The aim was to identify, among 14 antimony-doped crystals, a crystal whose change in volume per atom is 3.636 % to within 0.100 %, with each candidate calculated in turn by r2SCAN in VASP.

From earlier calculations, the distance to the site's neighbours is available for all candidates. These values are listed below.

| candidate | crystal structure | defect | mean distance to neighbours (Å) |
|---|---|---|---|
| Pd5SnP | P4/mmm | Sb-doped, cell of 28 atoms | 2.859 |
| AlGa3P4 | P-4m2 | Sb-doped, cell of 32 atoms | 2.555 |
| GaInSe2 | P4/mmm | Sb-doped, cell of 32 atoms | 2.885 |
| Si4GeC | P3m1 | Sb-doped, cell of 24 atoms | 2.429 |
| Cu2PS4 | I-42m | Sb-doped, cell of 56 atoms | 2.366 |
| HfNiSn | half-Heusler | Sb-doped, cell of 24 atoms | 2.610 |
| Si7Ge3 | Cm | Sb-doped, cell of 30 atoms | 2.587 |
| GaCuTe2 | I-42d | Sb-doped, cell of 32 atoms | 2.570 |
| SiGe | wurtzite | Sb-doped, cell of 36 atoms | 2.582 |
| ZnCd3Te3Se | R3m | Sb-doped, cell of 32 atoms | 2.674 |
| Al4As3P | Pmm2 | Sb-doped, cell of 32 atoms | 2.612 |
| Si3Ge3N8 | C2 | Sb-doped, cell of 28 atoms | 2.084 |
| HgCdTe2 | P-4m2 | Sb-doped, cell of 32 atoms | 2.740 |
| Ge3Sn3TeSe5 | P3m1 | Sb-doped, cell of 36 atoms | 3.097 |

For antimony-doped crystals, earlier results indicate that the change in volume per atom is mostly smaller where the distance to the site's neighbours is larger. We use this to guide the choice. For the first candidate, Sb-doped Pd5SnP, the calculation gives 0.255 %. With the result below the target, we turned to Sb-doped Si3Ge3N8, whose distance to the site's neighbours of 2.084 Å is smaller, and found 3.594 %. With this result, the search has found the crystal it was looking for, after two runs.